# Adjusting the biaxial strain in the (0001) plane to reach a set density in Zr4VC5 (R-3m)

The aim was to find the biaxial strain in the (0001) plane for which Zr4VC5 (R-3m) has a density of 6.57 g/cm³, to a tolerance of 0.01 g/cm³. Calculations were carried out with PBEsol in VASP. Runs are available at -1.5, -0.75, 0, +0.75 and +1.5 % and at no other settings.

The search started at 0 %, where the value obtained was 6.63 g/cm³. The value obtained so far was too high. Since stretching a crystal usually lowers its density, the next run used +1.5 %, which gave 6.50 g/cm³. A straight line through the last two points reaches the target at about +0.69 %. The nearest available setting is +0.75 %, which gave 6.57 g/cm³. With this value inside the tolerance, the search was concluded.